Candidates from point defects in crystals that contain nitrogen for a given defect formation energy

Using the unnamed code with r2SCAN, candidates among 14 point defects in crystals that contain nitrogen are calculated one by one until one has a defect formation energy of 3.766 eV, within 0.300 eV. Earlier calculations give the outward shift of the neighbours of each candidate:

| candidate | crystal structure | defect | mean outward shift of neighbours (Å) |
|---|---|---|---|
| Al3Ga5N8 | P3m1 | Ga vacancy (site 5 of 5), cell of 47 atoms | 0.19 |
| In2AsN | R3m | In vacancy (3-fold site), −2% biaxial strain in the (0001) plane, cell of 27 atoms | 0.49 |
| Sc3AlN4 | I4/mmm | N vacancy (next to 1 Al and 5 Sc), cell of 31 atoms | 0.06 |
| HfTi2NbN4 | C2/m | N vacancy (next to 2 Hf, 1 Nb and 3 Ti), cell of 31 atoms | 0.05 |
| Zr2Ti3N5 | R-3m | Ti vacancy (site 1 of 2), cell of 39 atoms | 0.10 |
| TaMoN2 | P-6 | Ta vacancy (6-fold site), cell of 35 atoms | 0.07 |
| ZrHfN | Pmn2_1 | Zr vacancy, cell of 23 atoms | 0.06 |
| Hf4CN2 | I4/mmm | C vacancy, cell of 34 atoms | 0.02 |
| NaCNO | R3m | Na vacancy, cell of 51 atoms | 0.35 |
| HfTi3CN3 | R3m | Hf vacancy, +4.5% biaxial strain in the (0001) plane, cell of 31 atoms | 0.11 |
| Sc4InN3 | P6_3/mmc | Sc-on-In antisite, cell of 48 atoms | 0.03 |
| ZrTiNbN3 | Imm2 | N vacancy (site 1 of 3), cell of 29 atoms | 0.03 |
| ZnAl6SiN8 | Pm | Al vacancy (site 1 of 4), cell of 31 atoms | 0.21 |
| Ga4PN3 | P-43m | N-on-P antisite, cell of 64 atoms | −0.24 |

Choice of candidate uses a trend from earlier results: among point defects in crystals that contain nitrogen, those with a larger outward shift of the neighbours mostly have a higher defect formation energy. Run 1 is the Al vacancy in ZnAl6SiN8. Result: 9.244 eV. The result is above target. Next comes the C vacancy in Hf4CN2, whose outward shift of the neighbours is smaller at 0.02 Å, and it gives 2.568 eV. A straight line through the last two results puts the target at an outward shift of the neighbours of about 0.05 Å. Nearest among those left is the N vacancy in HfTi2NbN4 (0.05 Å), which gives 2.975 eV. The result is below target. Next comes the Ti vacancy in Zr2Ti3N5, whose outward shift of the neighbours is larger at 0.10 Å, and it gives 3.554 eV. It meets the target of 3.766 eV. This is the crystal sought.